This search seeks the biaxial strain in the (001) plane for which AlGa2As3 (Imm2) has a strain normal to the plane of -2.08 %, with a tolerance of 0.20 %. Each run is a GFN1-xTB calculation performed in tblite. Calculations are available only at the following settings: -2, -1, +1 and +2 %.

The first run, at -1 %, gives 1.07 %.

So far the value is too high. It is known that a crystal that is stretched in a plane usually gets thinner across it. The search therefore moves to +2 %, and the result is -2.12 %. This is within the tolerance around the target, and no further runs are needed. The search required two runs in total.